The aim is to find the thickness of a hydrogen-capped film with (110) faces at which the electron affinity of SiC (zinc blende) reaches 2.78 eV, within 0.03 eV. Calculations with optB88-vdW in SIESTA 5.4.2 are used to answer this. The crystal structures were relaxed beforehand with PBE. Runs can be carried out at 4.6, 6.2, 7.7 and 9.3 Å, and at no other settings.

For the first run, at 7.7 Å, the value obtained is 3.12 eV.

The value is too high. Since one run alone does not indicate the direction, a second calculation follows at 6.2 Å, yielding 2.77 eV. Since the target of 2.78 eV is met within the tolerance, the search stops here.